### Search over pressure for a specified maximum zone-centre phonon frequency without LO shift of PtS (P4_2/mmc)

This memo sets out a search for the pressure giving PtS (P4_2/mmc) a maximum zone-centre phonon frequency without LO shift of 492.7 cm⁻¹ within 3.0 cm⁻¹, using PBEsol calculations in Quantum ESPRESSO 7.5. The settings that can be calculated are 0, 4, 8 and 16 GPa. Values in between cannot be run.

At 16 GPa the result is 535.0 cm⁻¹.

Because the first setting was at the edge of the range and its value was too high, the remaining settings all lie in one direction. 8 GPa follows and returns 509.0 cm⁻¹.

The last two runs, joined by a straight line, point to about 3.0 GPa. The run at 4 GPa, the nearest available, gives 493.8 cm⁻¹.

That is close enough to the target, and the search stops at this point.